The search is among 11 films with (010) faces. The target is an electron affinity of 3.28 eV, within 0.08 eV. Calculations are made singly, with HSE06@PBE in GPAW 26.7.0. Before these calculations, the structures had been relaxed with r2SCAN.

Earlier calculations give the following values of band gap for the candidates.

```
candidate	crystal structure	film	band gap (eV)
BeCd4Te3Se2(010)	Cm	4.3 Å	2.86
MgCdHgTe3(010)	Imm2	6.9 Å	2.03
ZrHfO4(010)	Pc	5.0 Å	5.23
Si2N2O(010)	Cmc2_1	5.5 Å	4.09
Na5LiC6(010)	Imm2	12.1 Å	4.66
GeSnTe2(010)	Cm	12.9 Å	1.00
Si4GeSn(010)	Imm2	18.0 Å, H-capped	0.93
Y2Si2O7(010)	P2_1/c	10.8 Å	5.84
Ga3InAs2P2(010)	Cm	10.0 Å	1.53
MgCd2Te2Se(010)	Cm	9.0 Å	2.52
Na3PN2O6(010)	Imm2	5.2 Å	4.37
```

Earlier results are available for films with (010) faces. They show that those with a larger band gap mostly have a smaller electron affinity, and the candidates are chosen accordingly.

A first calculation is made for Ga3InAs2P2(010). It gives 3.95 eV. The value is too high. The next candidate, MgCd2Te2Se(010), has a larger band gap (2.52 eV). For it, 3.60 eV is obtained. From a straight line through the last two results, about 3.43 eV is expected for the band gap. BeCd4Te3Se2(010) is nearest among those left, with 2.86 eV. It gives 3.25 eV. The target of 3.28 eV is met by this crystal. The search stops here.